Finding the biaxial strain in the (100) plane that gives AlGaInSb3 (Imm2) the strain normal to the plane we want

We want the biaxial strain in the (100) plane at which the strain normal to the plane of AlGaInSb3 (Imm2) reaches 1.4 %, within 0.1 %, and we find it with PET-OMat-S calculations in UPET. The runs are limited to -2, -1, +1 and +2 %, and nothing in between.

We start at +2 % and get -1.2 %.

Right now we are too low. Here the physics helps: a crystal that is stretched in a plane usually gets thinner across it. That points us to -1 %, which gives 0.7 %.

The linear estimate from the last two runs puts the target at about -2.1 %. So we go to -2 %, the nearest setting we have, which gives 1.4 %.

We now hit 1.4 % within the tolerance, which finishes the search after three runs.